## Tuning the density of SnSe (rock salt) by share of Sn replaced by Ge

Aim: find the share of Sn replaced by Ge at which SnSe (rock salt) has a density of 5.898 g/cm³ (tolerance 0.020 g/cm³). Method: r2SCAN+rVV10, run in VASP. We are restricted to 0, 25, 50, 75 and 100 %. Any other setting cannot be run.

At 50 % the result is 5.955 g/cm³.

Result above target, direction not yet known. A further run at 25 % gives 6.047 g/cm³.

The last two runs, joined by a straight line, meet the target at roughly 65 %. Using 75 %, the nearest available, gives 5.855 g/cm³.

Between 50 % and 75 % there is no further setting, and the target of 5.898 g/cm³ sits between them. Neither result is within tolerance. Nearest: 75 %, giving 5.855 g/cm³. Interpolating linearly gives about 64 %.